**Finding the biaxial strain in its plane at which TiTaTe2S2 (single layer) reaches a wanted mean nearest-neighbour distance**

For TiTaTe2S2 (single layer), we ask which biaxial strain in its plane gives a mean nearest-neighbour distance of 2.5464 Å, with a tolerance of 0.0010 Å, and answer it with PBEsol runs in VASP 6.6.1. Runs can be performed at -2, -1, 0, +1 and +2 %, but not at any intermediate setting.

Our first run is at 0 % and gives 2.5370 Å. Because stretching a crystal usually moves its atoms apart, a value that is too low points toward +2 %. That run gives 2.5502 Å. A straight line through the last two runs reaches the target at about +1.4 %. The nearest available setting, +1 %, gives 2.5436 Å. The target of 2.5464 Å lies between the results for +1 % and +2 %, which are neighbouring settings, but neither is within the tolerance. The closest is +1 %, with 2.5436 Å. A straight line between the two results reaches the target at about +1.4 %.